**In-plane stress of Zr3Hf (P6_3/mmc) as a function of biaxial strain in the (0001) plane**

This search looks for the biaxial strain in the (0001) plane at which the in-plane stress of Zr3Hf (P6_3/mmc) comes to 2.2 GPa, to within 0.3 GPa. PBEsol calculations, run in VASP. The available settings are -1.6, -0.8, +0.8 and +1.6 %, and no others can be run.

Run 1: -1.6 %, result -2.8 GPa.

Current result: too low. Because more stretching needs more tensile stress, +0.8 % is the setting to try next. The run gives 1.4 GPa.

A straight line through the last two runs reaches the target near +1.26 %. Nearest available setting +1.6 % gives 2.7 GPa.

The search ends without a match. The target of 2.2 GPa falls between the results for +0.8 % and +1.6 %, two neighbouring settings, and both miss the tolerance. +1.6 % comes closest, with 2.7 GPa. Linear interpolation puts the target near +1.29 %.